Identifying a crystal with a specified minimum direct gap among sheets that contain platinum

This section searches 11 sheets that contain platinum for a minimum direct gap of 1.51 eV, with a tolerance of 0.05 eV. The minimum direct gap of each candidate is computed in turn with GPAW at the r2SCAN level.

The following table gives the mean nearest-neighbour distance of every candidate. These values come from earlier calculations.

| candidate | mean nearest-neighbour distance (Å) |
|---|---|
| PtSn3S8 | 2.47 |
| PtSnSe4 | 2.55 |
| HfPtTe2Se2 | 2.61 |
| Pt2SnS6 | 2.41 |
| PtSnTe4 | 2.74 |
| PtMoTeSe3 | 2.51 |
| Pt2SnSe6 | 2.53 |
| PtSnSe3S | 2.50 |
| Tl2Pt4Bi3Br3 | 2.72 |
| Pt2SnTe6 | 2.71 |
| Pt2Se3S | 2.46 |

Among sheets that contain platinum, a larger mean nearest-neighbour distance has mostly gone together with a smaller minimum direct gap in earlier results, and the choice was made accordingly. The search begins with Pt2SnS6, which gives 2.11 eV. Since the value is too high, the next candidate should have a larger mean nearest-neighbour distance. PtSnSe4 (2.55 Å) is chosen and gives 1.50 eV. Since the result agrees with 1.51 eV, this crystal is the one that was looked for.